The search varies the biaxial strain in the (0001) plane until the volume per atom of Ga2In2Se3S (P3m1) matches 25.870 Å³ within 0.070 Å³, using PBE+D3(BJ) in GPAW. Only the settings -3, -2, -1 and 0 % are available for this search.

The initial setting is -3 %, and the result is 24.978 Å³. The value so far is too low. Since stretching a crystal usually gives it more volume, the search moves to -1 %, which gives 25.733 Å³.

The value moved toward the target without reaching it. A run further on, at 0 %, gives 26.091 Å³. No available setting meets the target of 25.870 Å³. It lies between the results for the neighbouring settings -1 % and 0 %, neither of which comes close enough. The nearer one, -1 %, gives 25.733 Å³, and linear interpolation places the target near -0.6 %.